This report tracks a search for the pressure that brings the lattice parameter a of BaTiSO2 (P4/mmm) to 4.1277 Å within 0.0030 Å, using PBE+U in VASP. At present, runs can be done only at 0, 2.5, 5 and 7.5 GPa.

Run 1 at 0 GPa gives 4.1517 Å. So far the result is too high, and pressure usually shortens the lattice parameters. The search therefore moves to 5 GPa, giving 4.1063 Å.

By a straight line through the last two points, the target lies near 2.6 GPa. At 2.5 GPa, the closest available, the result is 4.1282 Å. The result meets the target of 4.1277 Å within tolerance, and the search is complete.